The density of Zr2HfCo6Si6 (C2/m) is to be brought to 7.580 g/cm³, within 0.020 g/cm³, by choosing the biaxial strain in the (001) plane. The calculations use VASP 6.6.1 with r2SCAN. Calculations can be done at -1.6, -0.8, 0, +0.8 and +1.6 % and at no other setting.

A first calculation at +0.8 % yields 7.326 g/cm³. It is known that stretching a crystal usually lowers its density. With the current value too low, the search continues at 0 %, which yields 7.407 g/cm³. By a linear estimate from the last two runs, the target lies at about −1.71 %. The next run is at −1.6 %, the nearest available setting, and gives 7.572 g/cm³. The result lies close enough to 7.580 g/cm³, so the search stops after three runs.